The question is which of 13 crystals of space group Cmcm comes within 0.1 eV of a Drude plasma energy of 3.8 eV. Calculations with PBEsol in VASP 6.6.1 check one candidate at a time.

From earlier calculations, the candidates have the following volumes per atom:

| candidate | volume per atom (Å³) |
|---|---|
| AlCu2 | 12.276 |
| Ir2W | 14.512 |
| SrSi | 26.805 |
| TaSi2 | 14.754 |
| Al2Co | 12.648 |
| Cu2Pt | 12.727 |
| ZrPt | 18.686 |
| TiGe | 15.643 |
| Rh2W | 14.105 |
| YGe | 22.003 |
| HfPt | 18.202 |
| NiB | 7.845 |
| CrB | 8.134 |

The choice follows a trend seen in earlier results for crystals of space group Cmcm. Those with a larger volume per atom mostly have a lower Drude plasma energy.

The first candidate is Rh2W, with a Drude plasma energy of 4.7 eV. The value is too high. Next comes ZrPt, with a larger volume per atom of 18.686 Å³, and it gives 3.8 eV. This is the crystal sought. The search takes two runs in all.